Finding the pressure that gives CoCu5Sn2 (Pmm2) a target lattice parameter b

You vary the pressure for CoCu5Sn2 (Pmm2) until its lattice parameter b comes to 5.253 Å within 0.005 Å. The calculations run in UPET 0.3.1 with PET-MAD-S 1.6. You can run the calculation only at 0, 2.5, 5 and 10 GPa.

Run one uses 10 GPa and returns 5.196 Å. So far the result is too low. We know that pressure usually shortens the lattice parameters. This tells us which side to search, and the next run uses 2.5 GPa, which gives 5.270 Å. The last two runs, joined by a straight line, suggest about 4.2 GPa. The closest available choice is 5 GPa, and it yields 5.243 Å. None of the available settings works. The results for 2.5 GPa and 5 GPa enclose the target of 5.253 Å, and both lie outside the tolerance. Of the two, 5 GPa comes closest with 5.243 Å. A linear estimate places the target at about 4.1 GPa.